Problem: find the share of Bi replaced by Ga at which the lattice parameter b of Bi3SbTe6 (single layer) reaches 6.946 Å within 0.030 Å. The lattice parameter b is calculated with PBE in GPAW. The set of permitted settings is restricted to 0, 33.3, 66.7 and 100 %.

The first run, at 33.3 %, gives 7.476 Å. The value is above the target. To find which way the setting must move, a second run is made at 66.7 %, which gives 7.304 Å.

Since the value approached the target without reaching it, the setting is moved further, to 100 %, giving 6.965 Å. The result, 6.965 Å at 100 %, lies within the tolerance. The search ends after three runs.